We search 12 crystals of space group Cc for a formation energy of -0.367 eV/atom, within 0.040 eV/atom, calculating one candidate at a time with PBEsol in VASP 6.6.1. The mean atomic mass is known for each crystal, and we list it below:

```
candidate	mean atomic mass (u)
Ni3IrSi4	60
TiSiO4	23
RuWN2	78
GaInSb2	107
Ag2SnTe3	120
AlAuAsBr	95
Ag2PbTe3	134
Ag2GeTe3	112
Ag2SiTe3	104
AlSbAsP	64
RbCdH2I3O	75
Si2CSO	23
```

If we look at earlier results for crystals of space group Cc, a higher mean atomic mass mostly comes with a higher formation energy. We choose the next candidate with that in mind.

We start with Ni3IrSi4, and its formation energy comes out at -0.640 eV/atom. Too low. We move to a higher mean atomic mass and take RbCdH2I3O, whose mean atomic mass is 75 u. It gives -1.112 eV/atom. With RbCdH2I3O, we move further from the target instead of closer. So mean atomic mass doesn't decide everything, and we go on. Since we're below the target, we try GaInSb2, with its higher mean atomic mass of 107 u. It gives -0.065 eV/atom. We take a linear estimate through the last two results: a mean atomic mass of about 98 u. The best match left is AlAuAsBr, at 95 u, which gives -0.361 eV/atom. Here we find it: this is the crystal we are after.